We want the strain along the line at right angles to a shortest lattice vector under uniaxial stress at which WTe2 (single layer) has a minimum direct gap of 1.27 eV. A deviation of up to 0.01 eV is acceptable. The calculations use PW91 in FLEUR. The geometries used here come from an earlier relaxation with PBEsol. The allowed settings are -1.6, -0.8, 0, +0.8 and +1.6 %, and no others.

A first calculation at 0 % yields 1.23 eV.

The value falls short of the target. We do not yet know the direction of change, so a second run is made at +1.6 %. The result is 1.15 eV.

A linear estimate from the last two runs gives about −0.80 %. The nearest setting we can use is −0.8 %. There the value is 1.27 eV.

That is close enough to 1.27 eV. No further run is needed.

The table below lists all runs described above. They appear in the order in which they were made.

```
strain (%)  minimum direct gap (eV)
0                              1.23
1.6                            1.15
−0.8                           1.27
```